Among 14 crystals that contain hafnium, I wanted to find one with a formation energy of -0.7903 eV/atom, allowing 0.0800 eV/atom. Rather than calculating all of them, I computed the formation energy with SevenNet-l3i5 in SevenNet for one candidate after another. The candidates and their known mean atomic masses are as follows.

| candidate | structure | mean atomic mass (u) |
|---|---|---|
| Zr3HfNbN5 | Imm2 | 61.5 |
| Ba3HfPb2O9 | P4/mmm | 76.6 |
| Hf2SiGeO8 | Cmm2 | 48.8 |
| HfZn2SiO6 | R3 | 43.3 |
| HfSnO4 | Cmmm | 60.2 |
| HfV2N3 | P-3m1 | 53.7 |
| Zr2HfTiN2 | Amm2 | 72.8 |
| HfSi4Ge6Sn | C222 | 70.4 |
| ZrHfW2Si2 | P-62m | 115.6 |
| HfNiSi | half-Heusler | 88.4 |
| ZrHfGe2O6 | P4/mmm | 51.1 |
| Hf2SnPbO6 | Amm2 | 77.9 |
| HfCrN2 | P4/mmm | 64.6 |
| HfGeO4 | P2_1/c | 52.5 |

Earlier results for crystals that contain hafnium show that those with a higher mean atomic mass mostly have a higher formation energy. I use this to guide the choice of the next candidate.

I began with Hf2SiGeO8, for which the formation energy comes out as -2.7100 eV/atom.

As the value is too low, I went on to Hf2SnPbO6, whose mean atomic mass of 77.9 u is higher. The calculation gives -2.5455 eV/atom.

This is too low, so I turned to a crystal with a higher mean atomic mass: ZrHfW2Si2, whose mean atomic mass is 115.6 u. It gives -0.6313 eV/atom.

Since the value exceeds the target, the next candidate should have a lower mean atomic mass. I chose HfNiSi (88.4 u) and obtained -0.7624 eV/atom.

This is the crystal I was looking for, so the search ends here, after four runs.